Exercise: at which shear strain ε_xy does the minimum direct gap of BeSe (zinc blende) reach 4.26 eV, within 0.01 eV? We answer this with calculations using PBEsol in the unnamed code. Calculations are available only at 0, +0.29, +0.57, +0.86, +1.14, +1.43, +1.71 and +2 %.

First, a run at 0 %. This gives 4.28 eV.

The first run used a setting at one end of the range, and its value is too high. Only settings on one side remain. The next run uses +1.14 %. It gives 4.14 eV.

Fit a straight line to the last two points. The target falls at about +0.16 %. So the next run is at +0.29 %. It gives 4.26 eV.

This value is close enough to the target of 4.26 eV. The search stops here.